The aim is to find the share of Pb replaced by Sn at which the longitudinal speed of sound of PbF2 (fluorite) reaches 4.013 km/s, to within 0.040 km/s. This is answered with PBEsol calculations in VASP 6.6.1. The available runs are restricted to 0, 25, 50, 75 and 100 %.

Starting at 75 % yields 4.261 km/s. The value is too high. With only one point there is no indication of direction, so a second run follows at 100 %, giving 4.525 km/s. On a linear estimate from the two most recent runs, the target lies near 52 %. A run at 50 %, the nearest available setting, gives 4.037 km/s. This falls within tolerance, so the search is complete after three runs.